**Search for a target ionisation energy among films with (11-20) faces**

Which of 11 films with (11-20) faces has an ionisation energy of 4.89 eV, within 0.05 eV? To answer this, the ionisation energy is computed for each candidate in turn, with PBE in SIESTA. The table below lists the band gap of each candidate as obtained in earlier calculations.

| candidate | crystal structure | film | band gap (eV) |
|---|---|---|---|
| Ga5In10As11P4(11-20) | – | 11 Å, P at the surface | 0.78 |
| ScGaIn2O6(11-20) | P-6m2 | 5.1 Å | 1.54 |
| Hg5Te2Se2S(11-20) | R3m | 4.5 Å | 1.62 |
| NaBeAs(11-20) | P6_3/mmc | 5.7 Å | 1.21 |
| MgZnHgS3(11-20) | P3m1 | 7.9 Å | 2.03 |
| CdHg2Te2S(11-20) | P3m1 | 9.1 Å | 1.13 |
| CdZnS2(11-20) | R3m | 11.8 Å | 1.98 |
| In3SbP2(11-20) | P3m1 | 4.4 Å | 1.62 |
| MgZn3Te2S2(11-20) | P3m1 | 8.3 Å | 2.19 |
| ScCuTe2(11-20) | P3m1 | 8.5 Å | 1.02 |
| Ga5In10As11N4(11-20) | – | 11 Å, N at the surface | 0.21 |

For films with (11-20) faces, a larger band gap has in earlier results usually been accompanied by a higher ionisation energy. The next candidate was selected accordingly.

Starting with ScGaIn2O6(11-20), the calculated value is 5.57 eV. The result lies above the target, so Ga5In10As11P4(11-20), whose band gap is smaller at 0.78 eV, is calculated next. It yields 4.87 eV. Its value lies within the tolerance, and it is thus the crystal sought.